# Lattice parameter c of ZrB2 (P6/mmm) as a function of share of Zr replaced by Sc

This search looks for the share of Zr replaced by Sc at which the lattice parameter c of ZrB2 (P6/mmm) comes to 3.5036 Å, to within 0.0020 Å. PBEsol calculations, run in Quantum ESPRESSO 7.5. We can compute at 0, 33.3, 66.7 and 100 %, and at no setting in between.

First run at 0 % gives 3.5082 Å. Too high on the first run, which already used an extreme setting. The search can only continue on the opposite side. 66.7 % gives 3.4943 Å.

Drawing a line through the last two results gives about 22 %. At 33.3 % the result is 3.4976 Å. Between 0 % and 33.3 % there is no further setting, and neither hits 3.5036 Å within tolerance. Best result: 0 %, at 3.5082 Å. Interpolating linearly between the two gives about 14 % for the target.